### Search over biaxial strain in the (0001) plane for a chosen volume per atom of RbC8 (P6/mmm)

I looked for the biaxial strain in the (0001) plane that gives RbC8 (P6/mmm) a volume per atom of 13.54 Å³, allowing 0.04 Å³ either way. The calculations use PBEsol in Quantum ESPRESSO. The available runs cover -2, -1, 0, +1 and +2 % and nothing in between.

Starting at 0 %, I obtain 13.17 Å³. At this point the value was too low, and it is known that stretching a crystal usually gives it more volume. Following that, I tried +2 %, which gave 13.55 Å³. That meets the target: at +2 % the value is 13.55 Å³, reached after two runs. An interpolation between the runs puts exactly 13.54 Å³ at about +1.95 %.